Among 15 crystals that contain nitrogen, one is sought whose density is 5.06 g/cm³ within 0.40 g/cm³. Calculations with PBE in VASP 6.6.1 are run on one candidate after another.

The mean atomic mass of every candidate is already known and listed below.

| candidate | structure | mean atomic mass (u) |
|---|---|---|
| LuY2N3 | P-3m1 | 65.8 |
| SiN | I4mm | 21.0 |
| TaN2 | I4/mcm | 69.7 |
| Ho2Sb2N | P4/mmm | 117.5 |
| CaZr2N2 | P-4m2 | 50.1 |
| CaGe2N3 | P3m1 | 37.9 |
| Na3N2 | P6/mmm | 19.4 |
| Zn2Si3N | P-3m1 | 38.2 |
| CrCN | P-6m2 | 26.0 |
| WSiS2N | P4/mmm | 58.0 |
| Cs3N | ReO3 type | 103.2 |
| LiGe4N3 | P-43m | 42.4 |
| Lu2SiNF2 | P-4m2 | 71.7 |
| NaCNO | R3m | 16.3 |
| Hf2N | rutile | 123.7 |

In earlier results for crystals that contain nitrogen, the density was mostly higher where the mean atomic mass was higher. This helps decide which candidate to try.

The search opens with LiGe4N3, whose density is 5.59 g/cm³.

The last result sits above the target. Next comes CaGe2N3, with its lower mean atomic mass of 37.9 u, and it gives 4.37 g/cm³.

The result is too low. We move to Zn2Si3N, whose mean atomic mass is higher at 38.2 u, and get 4.80 g/cm³.

This is the one. No further candidates are needed.